## A search among crystals that contain magnesium for a given elastic constant C44

Among 12 crystals that contain magnesium, a crystal is sought whose elastic constant C44 lies within 2.00 GPa of 9.07 GPa. The elastic constant C44 is obtained candidate by candidate from SevenNet-l3i5 calculations in SevenNet 0.13.0.

The formation energy of each candidate is known from earlier calculations and is listed below.

```json
[
  {"candidate": "MgGa3Ni4", "structure": "R-3m", "formation energy (eV/atom)": -0.37},
  {"candidate": "Mg4AsI5", "structure": "P-62m", "formation energy (eV/atom)": -0.92},
  {"candidate": "Mg2HgTe2Se", "structure": "P3m1", "formation energy (eV/atom)": -0.73},
  {"candidate": "MgZn13", "structure": "Fm-3c", "formation energy (eV/atom)": 0.00},
  {"candidate": "MgScCu2", "structure": "Heusler", "formation energy (eV/atom)": -0.23},
  {"candidate": "Mg2Al3InO8", "structure": "R-3m", "formation energy (eV/atom)": -2.65},
  {"candidate": "LiMgF3", "structure": "cubic perovskite", "formation energy (eV/atom)": -3.14},
  {"candidate": "Mg2Zn5SeS6", "structure": "R3m", "formation energy (eV/atom)": -0.95},
  {"candidate": "MgAl2Se4", "structure": "spinel", "formation energy (eV/atom)": -0.95},
  {"candidate": "MgAl4SnO8", "structure": "F-43m", "formation energy (eV/atom)": -2.56},
  {"candidate": "MgZn4O5", "structure": "R-3m", "formation energy (eV/atom)": -1.58},
  {"candidate": "LaMg7", "structure": "P4/mmm", "formation energy (eV/atom)": -0.02}
]
```

Within crystals that contain magnesium, earlier results suggest that the elastic constant C44 is mostly lower where the formation energy is higher. The candidates are chosen with this in mind.

The search started from LiMgF3, for which the calculated elastic constant C44 is 30.63 GPa. As the value is too high, the search moved to a higher formation energy, taking MgZn4O5 (−1.58 eV/atom). The outcome was 53.98 GPa. The result for MgZn4O5 did not follow the rule of thumb and moved away from the target. The formation energy is therefore not the sole determinant, and the search continues. Because the result is too high, a candidate with a higher formation energy followed, namely MgZn13 with 0.00 eV/atom. The calculated value is 8.66 GPa. This crystal meets the requirement, and the search is accordingly closed.